The task is to find the biaxial strain in its plane at which SiP (single layer) has an electron affinity of 3.837 eV, within 0.005 eV. I use r2SCAN in VASP for the calculations. You can choose among -2, -1, 0, +1 and +2 %, since these are the settings at which runs can be done.

My first run, at +1 %, gives 3.973 eV. Since the result is too high and one run shows no direction, I add a run at 0 %. It gives 3.893 eV. By a straight line through the two most recent points, the target lies at about -0.7 %. At -1 %, the closest setting I can use, I get 3.840 eV. This is within the tolerance of the target, so I stop here after three runs.

The following table gathers the runs described above, listed in the order I ran them.

```
strain (%),electron affinity (eV)
1,3.973
0,3.893
-1,3.840
```